### Screening crystals that contain lutetium for a target formation energy

We searched among 9 crystals that contain lutetium for one with a formation energy of −1.02 eV/atom, within 0.10 eV/atom, calculating the formation energy with PBEsol in the unnamed plane-wave code for one candidate at a time. Values of the volume per atom for all candidates are available from earlier calculations and are listed below.

```
candidate      structure  volume per atom (Å³)
LuYAl2O6           I-42m                  9.89
Lu2Sc2Ga2InN7       Imm2                 11.48
LuAl2GaO6             R3                  9.93
Lu4Sb3P            Pm-3m                 25.32
LuVCd               I4mm                 20.58
Lu3ZrN4            Pm-3m                 12.56
Lu3GaO6              R-3                 12.67
NaLuRhSb          P4_222                 20.38
LaLu3O6             P3m1                 13.36
```

The choice of candidates was guided by earlier results for crystals that contain lutetium, in which a larger volume per atom mostly goes together with a higher formation energy.

The initial calculation, for Lu3ZrN4, gives −1.96 eV/atom.

As the value lies below the target, the search continued with LaLu3O6, which has a larger volume per atom of 13.36 Å³ and gives −3.48 eV/atom.

The value for LaLu3O6 departs further from the target, against the expected trend, so the volume per atom evidently does not determine the outcome on its own. We nevertheless continued the search. As the value lies below the target, the search continued with Lu4Sb3P, which has a larger volume per atom of 25.32 Å³ and gives −1.09 eV/atom.

This candidate is accordingly the crystal in question, which brought the search to an end.